Pressure as a means of setting the lattice parameter c of NaYAsBr (R3m)

Calculations with LDA in Quantum ESPRESSO are used to locate the pressure at which the lattice parameter c of NaYAsBr (R3m) reaches 19.996 Å to within 0.090 Å. Runs are limited to 0, 2, 4, 6 and 8 GPa, and no intermediate settings are available.

Starting at 0 GPa, we obtain 20.620 Å. So far the value is too high. It is known that pressure usually shortens the lattice parameters. The search therefore moves to 4 GPa, which gives 19.565 Å. The last two results define a straight line that meets the target at about 2.4 GPa. At 2 GPa, the nearest setting available, the value is 20.012 Å. The target value is thus reached within the tolerance, and the search ends at this point.

A summary of these runs, in the order in which they were performed, is given in the following table.

\begin{tabular}{lr}
\hline
pressure (GPa) & c (Å) \\
\hline
0 & 20.620 \\
4 & 19.565 \\
2 & 20.012 \\
\hline
\end{tabular}